# A search of crystals that contain mercury by mean nearest-neighbour distance

The question is which of 12 crystals that contain mercury has a mean nearest-neighbour distance of 2.9758 Å, within 0.0500 Å. I calculated the mean nearest-neighbour distance for one candidate at a time, with PET-MAD-S 1.6 in UPET. Each candidate's mean atomic mass is already available. I list them below.

| candidate | structure | mean atomic mass (u) |
|---|---|---|
| MgZn6HgS8 | P3m1 | 54.6 |
| Lu6AuHg | Pm-3 | 180.9 |
| HgPbF3 | R3c | 93.0 |
| CdHgC2N4 | R-3m | 49.1 |
| CdHg2Te3 | P3m1 | 149.4 |
| Hg2Sn2Te3Se | C2/m | 137.5 |
| Cd2HgSeS2 | P3m1 | 94.8 |
| Zn3HgTeSe3 | Cm | 95.2 |
| HgO2 | Pa-3 | 77.5 |
| Zn3Hg5Se4S4 | Cm | 102.7 |
| Hg2PCl | R3m | 116.9 |
| Ga5Hg | P-6m2 | 91.5 |

The choice was guided by earlier results for crystals that contain mercury. In those, a higher mean atomic mass mostly came with a larger mean nearest-neighbour distance.

The search began with Ga5Hg. That gives 2.9250 Å. This falls short. Zn3HgTeSe3 has a higher mean atomic mass, 95.2 u, so I tried it next. It gives 2.5121 Å. The rule of thumb doesn't hold for Zn3HgTeSe3. Its result moved away from the target, so mean atomic mass is not the whole story. Since the result is too low, CdHg2Te3 comes next. Its mean atomic mass of 149.4 u is higher. The calculation gives 2.8411 Å. From the last two runs, a linear estimate gives a mean atomic mass of roughly 171.6 u. Lu6AuHg has 180.9 u, the nearest of those left. The result is 2.9746 Å. So this is the crystal that meets 2.9758 Å.